To find which of 9 crystals that contain selenium reaches a Fermi velocity of 2.2 ×10⁵ m/s to within 0.2 ×10⁵ m/s, candidates were calculated in turn using PBE as implemented in Quantum ESPRESSO. All calculations start from geometries that had been relaxed with PBE+D3(BJ). The candidates are listed below together with their known mean atomic masses.

```
candidate  structure  mean atomic mass (u)
VSe2       CdI2 type                 69.63
NbSe2      CdI2 type                 83.62
TiSe2      CdI2 type                 68.60
AuSe       NiAs type                137.97
InSe       rock salt                 96.90
AuSe            C2/m                137.97
AuSe       rock salt                137.97
ZrTeSe           R3m                 99.27
AuSe        wurtzite                137.97
```

In earlier results for crystals that contain selenium, the mean atomic mass and the Fermi velocity mostly rise together, and this relation guided which candidate came next.

The first candidate is AuSe (NiAs type), whose Fermi velocity comes out as 5.3 ×10⁵ m/s. The result lies above the target, and the search moves to a lower mean atomic mass. For ZrTeSe (99.27 u) the calculation yields 2.2 ×10⁵ m/s. This crystal is therefore the one that was sought, and the search ended there.